This entry records a search for the strain along [010] under uniaxial stress at which TaNbP2 (Imm2) attains a density of 8.963 g/cm³ to within 0.004 g/cm³, using MACE-MPA-0 in MACE. Calculations for this entry are available only at -1, -0.5, 0, +0.5 and +1 %.

The search begins at 0 %, where the result is 8.996 g/cm³. The value so far is too high, and since stretching a crystal usually lowers its density, the next setting to try is +0.5 %, which gives 8.976 g/cm³. A linear estimate from the last two results puts the target near +0.83 %, so the next run is at +1 %, the closest setting available, and gives 8.954 g/cm³. The search ends without a setting inside the tolerance. The target of 8.963 g/cm³ lies between the results for +0.5 % and +1 %, which are neighbours among the available settings, but both miss it. The closest is +1 %, with 8.954 g/cm³. Interpolating linearly between them places the target at roughly +0.80 %.